Among 10 crystals that contain indium, we look for one that reaches a band gap of 1.454 eV, within 0.070 eV, calculating each candidate with TASK in VASP 6.6.1. Before these calculations, the crystal structures were relaxed with r2SCAN.

Each candidate comes with a known mean atomic mass, as listed below:

| candidate | structure | mean atomic mass (u) |
|---|---|---|
| In2BAsP2 | Cm | 63 |
| ScInN2 | C2/m | 47 |
| GaInP2 | P-4m2 | 62 |
| GaInAg2O4 | P-3m1 | 58 |
| AlIn2SbP2 | P3m1 | 73 |
| ScIn5N6 | P-4m2 | 59 |
| GaIn2AsP2 | Cm | 73 |
| V2GaInO8 | P-1 | 35 |
| AlGa4In3Sb8 | Pm | 102 |
| AlGa2InP4 | P3m1 | 51 |

Among crystals that contain indium, a higher mean atomic mass mostly goes with a smaller band gap, as earlier results show. The search uses this to choose its candidates.

We begin with ScInN2 and obtain 2.298 eV. Too high, so we pick a crystal with a higher mean atomic mass, namely In2BAsP2 at 63 u. It yields 0.586 eV. A straight line through the last two results puts the target at a mean atomic mass of about 55 u. Among the crystals left, GaInAg2O4 comes nearest with 58 u, and it gives 1.454 eV. With 1.454 eV, GaInAg2O4 meets the target of 1.454 eV, and the search ends after three runs.